Data on Mg2HgSeS2 (P3m1): band gap versus share of S replaced by Te

Calculations with HSE06 in VASP 6.6.1 were used to determine at which share of S replaced by Te the band gap of Mg2HgSeS2 (P3m1) comes to 1.422 eV, within 0.030 eV. Each structure entered these calculations after a prior relaxation with PBEsol. Runs are available at 0, 12.5, 50, 87.5 and 100 % and at no other settings, which means the setting in question can only be one of these.

Starting at 0 %, the calculation gives 1.627 eV. With the first run placed at an extreme setting and its result too high, the remaining choices all lay on one side of it. The search therefore continued with 50 %, and the result there was 1.435 eV. This lies within the tolerance, so the search ends here after two runs.